# Elastic constant C44 across crystals of space group P4/nbm: locating a match

Goal: an elastic constant C44 of 11 GPa, with a tolerance of 1 GPa. Candidates: 8 crystals of space group P4/nbm. Method: MACE-MPA-0 in MACE, one crystal per run.

Known from earlier calculations, the volume per atom values of the candidates are as follows.

| candidate | volume per atom (Å³) |
|---|---|
| LaIn6 | 27.9 |
| CsErSe4 | 29.6 |
| LaSi6 | 18.2 |
| PtGe4 | 18.6 |
| CsErS4 | 25.7 |
| NiBi4 | 27.7 |
| SnCO4 | 9.3 |
| LaAl6 | 20.4 |

In earlier results on crystals of space group P4/nbm, volumes per atom and elastic constants C44 mostly move in opposite directions: a larger volume per atom, a lower elastic constant C44. That guides the choice.

Starting with PtGe4 gives 23 GPa. Too high. A crystal with a larger volume per atom comes next: CsErS4, at 25.7 Å³. It gives 14 GPa. Joining the last two results by a straight line points to a volume per atom of roughly 28.1 Å³. LaIn6 lies nearest with 27.9 Å³ and yields 11 GPa. Done in three runs: this crystal is the one that was looked for.